## Finding the biaxial strain in the (11-20) plane that gives Ti2Pt2SiGe (R3m) a prescribed density

The density of Ti2Pt2SiGe (R3m) is to be brought to 9.50 g/cm³, with a tolerance of 0.02 g/cm³, by varying the biaxial strain in the (11-20) plane. All values are obtained from PET-MAD-S 1.6+D3(BJ) calculations in UPET 0.3.1. The settings at which a calculation may be performed are restricted to -1, 0, +1 and +2 %.

At 0 %, the calculation yields 9.60 g/cm³. It is known that stretching a crystal usually lowers its density. With the current value too high, the setting is therefore moved to +1 %, and 9.50 g/cm³ is obtained. This value is accepted, as it lies within the tolerance of the target.